## Finding the pressure that gives PbSe (rock salt) the wanted mean nearest-neighbour distance

I need the pressure at which PbSe (rock salt) has a mean nearest-neighbour distance of 3.0126 Å, with a tolerance of 0.0050 Å. To find it I ran PBEsol calculations in Quantum ESPRESSO at several settings. The settings open to me are 0, 2, 4 and 6 GPa. Nothing in between can be run.

Starting point: 0 GPa, with a result of 3.0488 Å.

Status: the value is too high. From physics, pressure usually brings the atoms closer together. I therefore ran 4 GPa next, which returned 2.9814 Å.

A straight line through the last two runs reaches the target at about 2.1 GPa. The nearest available setting is 2 GPa, which gives 3.0139 Å.

This value is acceptable, and I stopped the search.